The goal was to identify which of 12 crystals of space group Cmmm has a longitudinal speed of sound of 7.86 km/s to within 0.10 km/s. For this purpose, the longitudinal speed of sound was calculated with PET-OMat-S in UPET, one candidate after another. Earlier calculations provide the mean nearest-neighbour distance for each candidate, and these values are collected in the following table.

```
candidate,mean nearest-neighbour distance (Å)
Al6CoRh2Ru3,2.5633
MnFe7,2.4428
Co2PdPt,2.6545
Fe6Co5Ni,2.4566
TiNbS4,2.4069
Co2IrSn3,2.6597
TiNbRu2O8,1.9908
MoSe2O9,1.8322
YNi2Pt3,2.6211
V3Mn,2.4628
Al6Co2Cu3Rh,2.5285
Ce2GaSb4As,3.1386
```

Earlier results for crystals of space group Cmmm link a larger mean nearest-neighbour distance to a lower longitudinal speed of sound in most cases, and this tendency served as a guide in choosing among them. The first candidate, Al6CoRh2Ru3, gives a longitudinal speed of sound of 6.55 km/s. The value falls short of the target, and we therefore selected TiNbS4, whose mean nearest-neighbour distance of 2.4069 Å is smaller. Its calculation gives 5.75 km/s. The result for TiNbS4 did not follow the expected trend and moved away from the target, a reminder that the mean nearest-neighbour distance is not all that matters. The search went on from there. As the value lies below the target, the search continued with MoSe2O9, which has a smaller mean nearest-neighbour distance of 1.8322 Å and gives 7.89 km/s. This candidate is accordingly the crystal in question, which brought the search to an end.